There are 16 crystals that contain tin to choose from. The aim is a band gap of 2.5 eV, within 0.1 eV. Candidates are calculated one after the other with HSE06@PBE in GPAW. The structures used here were not relaxed with the same method. Their relaxation had been done with PBE.

The following table gives one known value per candidate, the mean atomic mass.

| candidate | mean atomic mass (u) |
|---|---|
| SrZr2SnO6 (Pmm2) | 48 |
| SiSn (wurtzite) | 73 |
| Ge6SnTe6Se (Cm) | 100 |
| Mg4GeSnO8 (P3m1) | 30 |
| Ge2SnN4 (I-42d) | 46 |
| Si3SnO8 (Fmm2) | 28 |
| GeSnO4 (P-4m2) | 43 |
| Sr4Zr2SnPbO12 (P4/m) | 53 |
| Si2SnS6 (C2) | 41 |
| SnS2 (I-42d) | 61 |
| Li2MoSnO6 (R3) | 32 |
| Sn4BiSb3O14 (R-3m) | 58 |
| Mg2Zn3SnSe3S3 (P31m) | 58 |
| ZrSn3S8 (R-3m) | 59 |
| LaNbSn2O6 (C2/m) | 57 |
| Ca2SnTeO6 (C2/m) | 42 |

Earlier results for crystals that contain tin help here. In them, mean atomic mass and band gap mostly move in opposite directions. The choice of candidate follows from this.

First, Ca2SnTeO6 is calculated. Its band gap is 2.2 eV. This is below the target. A lower mean atomic mass should help. Si2SnS6 has a mean atomic mass of 41 u, and its result is 2.4 eV. The value meets the target of 2.5 eV. The search ends with this crystal.